Using PET-OMat-S in UPET, calculate the minimum optical phonon frequency of 9 crystals that contain gallium one by one until one comes to 94.44 cm⁻¹ within 3.00 cm⁻¹.

Table of bulk moduli for the candidates, taken from earlier calculations:

```json
[
  {"candidate": "AlGa4P4N", "structure": "R3m", "bulk modulus (GPa)": 85},
  {"candidate": "V3Ga2Ni3N2", "structure": "P-4m2", "bulk modulus (GPa)": 189},
  {"candidate": "NbGaCS", "structure": "R3m", "bulk modulus (GPa)": 98},
  {"candidate": "GaIn2P3", "structure": "P3m1", "bulk modulus (GPa)": 62},
  {"candidate": "Al2GaPtRu2", "structure": "Cmmm", "bulk modulus (GPa)": 193},
  {"candidate": "AlGa2Sb2P", "structure": "I-4m2", "bulk modulus (GPa)": 52},
  {"candidate": "AlGaB2N4", "structure": "Pm", "bulk modulus (GPa)": 234},
  {"candidate": "LaGa3Rh", "structure": "I4mm", "bulk modulus (GPa)": 78},
  {"candidate": "MnGa2Ru", "structure": "P4/mmm", "bulk modulus (GPa)": 116}
]
```

Past results for crystals that contain gallium: where the bulk modulus is higher, the minimum optical phonon frequency is mostly higher too. Choosing candidates on that basis.

Started with V3Ga2Ni3N2. Its minimum optical phonon frequency comes out at 73.44 cm⁻¹. The value is too low, so the next pick has a higher bulk modulus. AlGaB2N4, with 234 GPa, gives 188.12 cm⁻¹. The last two results, joined by a straight line, meet the target at a bulk modulus of about 197 GPa. Of the remaining crystals, Al2GaPtRu2 (193 GPa) is closest. It gives 95.57 cm⁻¹. This is the crystal sought (target 94.44 cm⁻¹). Search stopped after three runs.